We wanted to find the biaxial strain in the (0001) plane at which the maximum zone-centre phonon frequency without LO shift of In2S3 (P-3m1) came to 278 cm⁻¹, within 1 cm⁻¹, and answered this with PBE+D3(BJ) calculations in VASP. The available settings were -2, -1, 0, +1 and +2 %, and no calculations were made between or beyond them.

At +1 %, the first calculation gave 284 cm⁻¹. As the first value was too high and its trend unknown, a second run was made at -1 %, which gave 297 cm⁻¹. According to a straight line through the two latest points, the target lay near +1.9 %. A run at +2 %, as close to this as possible, gave 278 cm⁻¹. The value was within the tolerance of the target, which ended the search.